We look for the biaxial strain in the (110) plane at which Zn2SeS (P-4m2) has a strain normal to the plane of -1.717 %, within 0.200 %, and run Stillinger-Weber calculations in LAMMPS 22 Jul 2025 to find it. For this question, the data set offers runs at -1.5, -0.75, +0.75 and +1.5 % and nowhere else.

Starting at +0.75 %, the calculation gives -0.807 %. Because the value is too high and a crystal that is stretched in a plane usually gets thinner across it, the search chooses +1.5 % next. That run returns -1.621 %. The result is close enough to the target, and no further run is needed.